### SnH20Se2C8Cl4 (P2_1/c): adjusting pressure to reach a required effective electron mass

Problem: determine the pressure that gives SnH20Se2C8Cl4 (P2_1/c) an effective electron mass of 1.81 mₑ ± 0.01 mₑ. Method: r2SCAN+D3(BJ), as run in the unnamed code. The setting can take only the values 0, 0.5, 1 and 2 GPa, and each run uses one of these.

We begin at 2 GPa, which yields 1.98 mₑ. An extreme setting was used first, and the value it produced is above the target. Because no setting lies further out, the search proceeds inward to 0.5 GPa, which gives 1.77 mₑ.

The last two results, joined by a straight line, meet the target at about 0.79 GPa. At 1 GPa, the available setting closest to this, the result is 1.82 mₑ. This meets the target: at 1 GPa, the value is 1.82 mₑ. The search took three runs.